Which of the crystals of space group Imma that contain tin has the mean nearest-neighbour distance we are after?

Here we search for a mean nearest-neighbour distance of 3.05 Å, within 0.03 Å, among 8 crystals of space group Imma that contain tin. Candidates are calculated one at a time with PBEsol in SIESTA 5.4.2.

We already know the mean atomic mass of all candidates. They are listed below.

```
candidate  mean atomic mass (u)
SrSnO3                     50.9
Si2Sn                      58.3
TiSnS4                     49.1
VSnS4                      49.6
Sn                        118.7
HfSnS4                     70.9
YZnSn                      91.0
ZnSnO2                     54.0
```

To choose the next candidate, we use a trend seen in earlier results for crystals of space group Imma that contain tin: those with a higher mean atomic mass mostly have a larger mean nearest-neighbour distance.

We start with ZnSnO2. Its mean nearest-neighbour distance is 2.07 Å. The value is too low, so we choose Sn, which has a higher mean atomic mass of 118.7 u. The calculation gives 3.04 Å. That meets the target of 3.05 Å within the tolerance, so this is the crystal we wanted.